We seek a crystal among 11 crystals of space group P3m1 with a transverse speed of sound of 3.5 km/s, within 0.1 km/s. The transverse speed of sound is computed for one candidate at a time. The calculations use PET-OMat-S in UPET.

The following table shows the mean atomic mass for each candidate. These values are known in advance.

\begin{tabular}{lr}
\hline
candidate & mean atomic mass (u) \\
\hline
Zn2Hg2TeS3 & 94 \\
Ta3NbC2 & 110 \\
TiMoN2 & 43 \\
Zr2NbCN2 & 53 \\
Ti2CrSiC4 & 28 \\
ZrCr3CN3 & 38 \\
Hf3Nb3CN5 & 75 \\
Cs3SbAsCl9 & 65 \\
LiAlS2 & 25 \\
InB2AsP2 & 46 \\
YScInN3 & 48 \\
\hline
\end{tabular}

Among crystals of space group P3m1, a higher mean atomic mass mostly goes with a lower transverse speed of sound. Earlier results show this. We use it to pick the next candidate.

We start with Zr2NbCN2. The result is 4.4 km/s. The value is too high. We choose Hf3Nb3CN5, whose mean atomic mass is higher, at 75 u. It returns 3.5 km/s. The result meets 3.5 km/s. So this crystal is the answer.